Goal: a volume per atom of 21.862 Å³ for PdPtSe4 (P2_1/c), within 0.060 Å³, by choice of biaxial strain in the (010) plane. The runs are done with PBEsol in VASP. The calculations can be set up for the following settings and no others: -3, -2, -1 and 0 %.

Starting at -1 % gives 21.483 Å³.

The value so far is too low. Since stretching a crystal usually gives it more volume, the next run uses 0 %. It gives 21.862 Å³. The value is close enough to the target, so the search ends after two runs.